The aim is the biaxial strain in the (10-10) plane at which Al2O3 (R-3c) has a minimum optical phonon frequency of 293.4 cm⁻¹, to within 1.0 cm⁻¹. Calculations use PBEsol in VASP. Only the settings 0, +0.75, +1.5 and +2.25 % are available for calculation, and no values in between can be run.

First, 0 %: the run gives 300.3 cm⁻¹. The opening run, at the extreme setting, gave a value above the target. That leaves settings on a single side, and +0.75 % came next, with a result of 292.7 cm⁻¹. Since the result is within the tolerance, the search ends.